### Search among crystals that contain zirconium for a prescribed elastic constant C11

Among 12 crystals that contain zirconium, one with an elastic constant C11 of 420 GPa, within 10 GPa, is sought. The elastic constant C11 is calculated for one candidate at a time at the PET-MAD-S 1.6 level with UPET. The following table lists the candidates together with their formation energy, taken from earlier calculations.

```
candidate   structure  formation energy (eV/atom)
ZrSi4C5          P3m1                     -0.1806
Zr2TaNb2N5        R3m                     -1.4574
ZrBN2Cl         I-4m2                     -1.3841
ZrAg           P4/nmm                     -0.1274
ZrTiN2         P4/mmm                     -1.9086
Zr3TaC4         Pm-3m                     -0.9693
SrZrZn6Ge3        P-6                     -0.3303
Zr3CN2         I4/mmm                     -1.7179
Zr3VRu3Si2      P-62m                     -0.7681
ZrHfN2       P6_3/mmc                     -2.0000
ZrHf3N4         Pm-3m                     -1.9263
Zr7C3N4          R-3m                     -1.6258
```

Candidates are selected on the basis that, for crystals that contain zirconium, earlier results mostly link a higher formation energy with a lower elastic constant C11.

For Zr7C3N4, chosen as the starting candidate, the elastic constant C11 is found to be 409 GPa. Since this result is too low, a crystal with a lower formation energy is selected next: Zr3CN2, with -1.7179 eV/atom, which gives 400 GPa. The result for Zr3CN2 moves away from the target, contrary to the rule of thumb, indicating that formation energy alone does not determine the outcome. The search is continued. As the result is too low, ZrTiN2 is calculated next, its formation energy of -1.9086 eV/atom being lower. It yields 420 GPa. The target of 420 GPa is thus met by this crystal, and no further candidates were examined.